The aim is to identify which of 13 films with (110) faces has an electron affinity of 3.2 eV within 0.1 eV. Candidates are calculated one after another with PBEsol in GPAW 26.7.0. Values of band gap from earlier calculations are given for each candidate in the following table.

| candidate | crystal structure | film | band gap (eV) |
|---|---|---|---|
| CuI(110) | zinc blende | 4.2 Å | 1.95 |
| Cd3Te2S(110) | – | 14 Å, S at the surface | 0.83 |
| In3As2P(110) | C222_1 | 17.1 Å | 0.83 |
| C(110) | diamond | 18.9 Å, H-capped | 1.99 |
| CdSnAs2(110) | I-42d | 8.7 Å | 0.58 |
| In2SbAs(110) | – | 9 Å, As at the surface | 0.64 |
| InP(110) | zinc blende | 22.9 Å | 0.87 |
| ZrSnS4(110) | Imma | 10.3 Å | 1.10 |
| GaAs(110) | zinc blende | 16.3 Å | 0.83 |
| SiC(110) | zinc blende | 9.3 Å, H-capped | 1.90 |
| InBi(110) | zinc blende | 4.8 Å | 0.75 |
| Al7Sb2As5(110) | – | 14 Å, Sb at the surface | 0.23 |
| Cs3I2Br(110) | P4/mmm | 9.4 Å | 3.54 |

In earlier results for films with (110) faces, the electron affinity is mostly smaller when the band gap is larger. The selection of candidates is based on this. For InP(110), the first candidate, the calculated electron affinity is 4.3 eV. A larger band gap is sought in the next candidate because the last result lies above the target. This leads to SiC(110), with 1.90 eV, which gives 3.2 eV. This is within the tolerance around the target of 3.2 eV, so this crystal is the one sought. The search is ended after two runs.